Which strain along [010] under uniaxial stress gives Al2Ga3InN6 (Cm) a density of 5.370 g/cm³? A result within 0.004 g/cm³ counts as a hit. Runs are made with MACE-MPA-0 in MACE 0.3.16. Settings in between cannot be run. The allowed settings are -1, 0, +1 and +2 %.

The first run is at 0 %. It gives 5.340 g/cm³.

So far the result is too low. Since stretching a crystal usually lowers its density, we move to -1 %. The result is 5.370 g/cm³.

This value is close enough to the target. No further runs are needed.